Question: at which biaxial strain in the (110) plane does the density of YAl2InN4 (P-42m) reach 4.746 g/cm³, within 0.005 g/cm³? Calculations with PBE in VASP are used to answer it. Only the settings 0, +0.5, +1 and +1.5 % are accessible to the calculations.

At 0 %, the first calculation yields 4.776 g/cm³. +0.5 % is chosen next because the value so far is too high and stretching a crystal usually lowers its density. It gives 4.746 g/cm³. This is within the tolerance of the target, and the search stops after two runs.